## Determination of the biaxial strain in the (10-10) plane that yields a prescribed density in Al5GaN6 (P31m)

A sequence of runs with LDA in Quantum ESPRESSO is carried out to identify the biaxial strain in the (10-10) plane at which the density of Al5GaN6 (P31m) equals 3.897 g/cm³ within 0.008 g/cm³. The settings considered here are restricted to -1, 0, +1 and +2 %.

At 0 %, a value of 3.843 g/cm³ is obtained.

It is known that stretching a crystal usually lowers its density. With the current value too low, the calculation was therefore repeated at -1 %, which yielded 3.894 g/cm³.

With this value, the target of 3.897 g/cm³ is met within the tolerance, so the search was ended after two runs.